### Si (diamond): the share of Si replaced by Ge for a given mean nearest-neighbour distance

At which share of Si replaced by Ge does the mean nearest-neighbour distance of Si (diamond) reach 2.3743 Å, within 0.0040 Å? Calculations with PBE in Quantum ESPRESSO 7.5 answer this. The available settings are limited to 0, 25, 50, 75 and 100 %.

A first calculation at 25 % yields 2.3857 Å. This is above the target. To learn which way to go, a second run is made at 0 %. It gives 2.3676 Å. The target 2.3743 Å is bracketed by two neighbouring settings, 0 % and 25 %. Both results lie outside the tolerance. So no setting is found. The closest is 0 %, which gives 2.3676 Å. Linear interpolation suggests about 9 %.